**Screening crystals of space group Cmce by volume per atom**

Which of these 11 crystals of space group Cmce has a volume per atom of 28.373 Å³, within 0.600 Å³? I calculate the volume per atom one candidate at a time, with PET-OMAD-S in UPET 0.3.1.

Each candidate with its known mean atomic mass:

```json
[
  {"candidate": "BaSiN2", "mean atomic mass (u)": 48.4},
  {"candidate": "Cu3AgO2", "mean atomic mass (u)": 55.1},
  {"candidate": "LaSb2", "mean atomic mass (u)": 127.5},
  {"candidate": "WS3", "mean atomic mass (u)": 70.0},
  {"candidate": "Ag2AuBi2", "mean atomic mass (u)": 166.1},
  {"candidate": "Bi", "mean atomic mass (u)": 209.0},
  {"candidate": "LaSO", "mean atomic mass (u)": 62.3},
  {"candidate": "CoGe2", "mean atomic mass (u)": 68.1},
  {"candidate": "Ca2PN3", "mean atomic mass (u)": 25.5},
  {"candidate": "In", "mean atomic mass (u)": 114.8},
  {"candidate": "Ga", "mean atomic mass (u)": 69.7}
]
```

Among crystals of space group Cmce, a higher mean atomic mass has mostly gone with a larger volume per atom in earlier results. This guides my choice.

First candidate: WS3. Result: 23.894 Å³. Too low a result was obtained, and the next candidate, In, was picked for its higher mean atomic mass of 114.8 u. Its result is 28.119 Å³. This crystal fits, which ends the search.